The question is at which strain along [100] under uniaxial stress the uniaxial stress of SrCaRu2O6 (I-42m) reaches 4.59 GPa, within 0.50 GPa. I answered it with PBE calculations in VASP 6.6.1. Runs are restricted to the following settings: -3, -1.5, +1.5 and +3 %.

Starting at +1.5 %, the result is 2.39 GPa. So far the value is too low. The next setting follows from the fact that more stretching needs more tensile stress, which points to +3 %. Its result is 4.70 GPa. That result is within the tolerance of the target, which ends the search.